The aim is the biaxial strain in the (001) plane that brings the density of BaGa2As2 (P2_1/c) to 5.17 g/cm³, within 0.01 g/cm³. Calculations with PET-OMat-S in UPET answer this. The accessible settings are limited to -1.2, 0, +1.2 and +2.4 %.

Starting at 0 %, the result is 5.26 g/cm³. Because stretching a crystal usually lowers its density, a value that is too high calls for +1.2 %. This gives 5.19 g/cm³. The result moved toward the target without reaching it, so we continue to +2.4 %, which gives 5.13 g/cm³. Between the neighbouring settings +1.2 % and +2.4 % the result passes the target of 5.17 g/cm³, yet neither run is within tolerance. The nearest result is 5.19 g/cm³, from +1.2 %. Interpolating linearly gives about +1.6 % for the target.